# Adjusting the share of P replaced by As to reach a target lattice parameter a in LaP (rock salt)

The question was at which share of P replaced by As the lattice parameter a of LaP (rock salt) comes to 6.0453 Å, within 0.0070 Å. I answered it by calculations with PBEsol in VASP. As it stands, we can compute results at 0, 25, 50, 75 and 100 % and at no other settings.

A first run at 100 % gave a value of 6.1100 Å.

With the extreme setting of the first run giving too high a result, every remaining candidate lay on a single side of it. Of these, 75 % was tried next, and the calculation returned 6.0773 Å.

Drawing a straight line through the last two results, one arrives at about 51 %. The closest setting available is 50 %, and it gave 6.0441 Å.

With this result the target is met within the tolerance, after three runs.